I look for the pressure that gives La2NiSiS6 (P4/mmm) a volume per atom of 17.00 Å³, within 0.10 Å³. Method: r2SCAN, run in the unnamed code. I can only run the calculation at 0, 5, 10 and 15 GPa.

The first run, at 0 GPa, gives 19.24 Å³. The value so far is too high. Since pressure lowers the volume per atom, I moved to 10 GPa, which gave 17.64 Å³. The last two points, joined by a straight line, put the target near 14.0 GPa. Closest available: 15 GPa. It gives 17.04 Å³. That is within the tolerance, so I stop here.